Pd3Pt3Si2Ge (Amm2): setting the density by biaxial strain in the (001) plane

The question is which biaxial strain in the (001) plane brings the density of Pd3Pt3Si2Ge (Amm2) to 13.04 g/cm³, within 0.01 g/cm³. Calculations with PBEsol in GPAW answer it. The set of possible settings is limited to -2.4, -1.2, 0, +1.2 and +2.4 %.

Starting at 0 % yields 13.20 g/cm³. The value so far is too high. It is known that stretching a crystal usually lowers its density. This points to +1.2 %. The run there gave 13.13 g/cm³. A straight line through the last two runs reaches the target near +2.7 %. The nearest available setting is +2.4 %. It gives 13.04 g/cm³. The result lies within the tolerance. No further runs are needed.